Which of 10 crystals of space group P6_3/mmc has a Young's modulus of 196.0 GPa, within 3.0 GPa? We calculate the Young's modulus with PET-OMat-S+D3(BJ) in UPET, one candidate at a time. Earlier calculations give the volume per atom of each candidate:

```
candidate	volume per atom (Å³)
CsF	33.1
WMo3S8	17.5
CsHgSb	40.2
WS2	17.6
InSe	29.5
InTe	35.4
KHgSb	33.7
MoSe2	19.8
InS	26.3
ScN	13.3
```

For crystals of space group P6_3/mmc, earlier results link a larger volume per atom to a lower Young's modulus in most cases. The search uses this to pick candidates. The first candidate is InTe, with a Young's modulus of 32.6 GPa. The result falls short of the target. We move to a smaller volume per atom and pick ScN (13.3 Å³), which gives 194.9 GPa. The value falls within the tolerance, which makes this the crystal the search looks for.